Here we search for the biaxial strain in the (10-10) plane that gives TaSi2 (P6_222) a density of 8.840 g/cm³, to within 0.007 g/cm³. The calculations are done with SevenNet-0, using SevenNet. Only the following settings are open to us for calculations: 0, +0.5, +1 and +1.5 %. Any answer must come from one of these.

As a starting point we choose 0 %, and the calculation gives 8.942 g/cm³.

The value so far is too high. We know that stretching a crystal usually lowers its density, so the next setting should lie on the side this points to. We try +1 %, which gives 8.843 g/cm³. Because this is within the tolerance, the search is finished after two runs.